We wanted to find the biaxial strain in its plane at which GaInSe2 (single layer) had a band gap of 1.19 eV, give or take 0.02 eV. For that we ran PBEsol in GPAW 26.7.0. Only the settings 0, +1, +2 and +3 % are admissible for the calculations.

We started at 0 % and got 1.67 eV. That first run, at the outermost setting, gave a value that was too high. Nothing lay past it, so we went the other way to +2 %, and the result was 1.35 eV. A straight line through the last two runs reached the target at about +3.0 %. The nearest setting available was +3 %, and it gave 1.18 eV. That fell inside the tolerance, and we were done after three runs.